The question is which of 11 films that contain sulfur reaches a minimum direct gap of 2.44 eV, with a tolerance of 0.06 eV. Candidates are calculated individually with PBE in Quantum ESPRESSO. Earlier calculations give the mean nearest-neighbour distance for every candidate, as shown in the following table.

```
candidate,crystal structure,film,mean nearest-neighbour distance (Å)
Pb5SeS4(100),C2/m,12.3 Å,2.796
Zn3Te2S(010),Cm,12.6 Å,2.463
CdHgS2(100),Pmn2_1,4.2 Å,2.476
SiS2(110),I-42d,10.0 Å,2.095
Sc2CS(11-20),P3m1,5.7 Å,2.161
PbS(001),rock salt,9.0 Å,2.902
Pb5TeS4(110),C2/m,8.2 Å,2.765
CdHgSeS(11-20),R3m,8.6 Å,2.559
Zn4CdS5(100),I-4m2,3.9 Å,2.289
LaSO(110),Cmce,8.2 Å,2.212
CdS(110),zinc blende,6.3 Å,2.510
```

The candidates are films that contain sulfur. For such films that contain sulfur, earlier results link a larger mean nearest-neighbour distance with a smaller minimum direct gap in most cases. The choice relies on this link.

1. The first candidate is Pb5TeS4(110), with a minimum direct gap of 1.15 eV.
2. Below target. Next is Sc2CS(11-20), chosen for its smaller mean nearest-neighbour distance (2.161 Å), with the result 1.01 eV.
3. The result for Sc2CS(11-20) moved away from the target, against the rule of thumb, so mean nearest-neighbour distance alone does not decide the outcome. The search continues. Since the value is below the target, a crystal with a smaller mean nearest-neighbour distance is chosen next. This is SiS2(110) (2.095 Å), which gives 2.49 eV.

This crystal is the one that was looked for, and the search ends here.